Searching crystals of space group I4/m that contain tellurium for a chosen formation energy

Which of 11 crystals of space group I4/m that contain tellurium gives a formation energy of −0.72 eV/atom? We accept results within 0.05 eV/atom. Calculations use PET-OMAD-S in UPET, one candidate at a time.

Earlier calculations give the volume per atom of each candidate. The table below lists them.

| candidate | volume per atom (Å³) |
|---|---|
| Zr5Te4 | 24.39 |
| Tl2TeS4 | 27.49 |
| Tl2Te5 | 33.90 |
| Mg5TeS4 | 19.09 |
| Y5AuTe4 | 27.48 |
| B2Te5 | 25.45 |
| Mg5TeSe4 | 21.34 |
| CdPb4Te5 | 32.09 |
| Hf5Te4 | 23.42 |
| Mg2CdWTe6 | 29.34 |
| In2Te5 | 33.16 |

Among crystals of space group I4/m that contain tellurium, a larger volume per atom mostly goes with a higher formation energy. This comes from earlier results. It helps us pick the next candidate.

First up is B2Te5, with a formation energy of 0.24 eV/atom. This is too high. So we pick a crystal with a smaller volume per atom: Mg5TeSe4, at 21.34 Å³. It gives −1.16 eV/atom. A straight line through the last two points hits the target near a volume per atom of 22.63 Å³. The best remaining match is Hf5Te4, at 23.42 Å³. Its result is −0.70 eV/atom. This crystal meets the target of −0.72 eV/atom within the tolerance. We stop here, after three runs.